At what share of Si replaced by Ge does the lattice parameter c of Si2Sn (Cm) reach 8.481 Å, within 0.010 Å? Calculations with PET-MAD-S 1.6 in UPET answer this. We may pick from 0, 12.5, 62.5, 75 and 100 %. No other setting can be run.

First try: 0 %. This gives 8.231 Å.

Because the first run sat at the end of the range and came out too low, only one side can be searched. 62.5 % is tried next. It yields 8.382 Å.

Still short of the target. Going further, to 100 %, gives 8.487 Å.

Close enough. The target of 8.481 Å is reached, and the search ends after three runs.